Using PBEsol in VASP, we look for the biaxial strain in the (001) plane at which the band gap of HfSi3Ge2N8 (C2) equals 1.664 eV to within 0.010 eV. The choice is limited to -3, -2, -1 and 0 %. Runs at other settings are not possible.

The first run, at -2 %, gives 1.764 eV. Too high so far. We need a second point to see the trend, and a run at -1 % gives 1.863 eV. A linear estimate from the last two runs puts the target near -3.0 %. We run at -3 %, the closest setting available, and get 1.663 eV. This is within the tolerance, so the search ends here.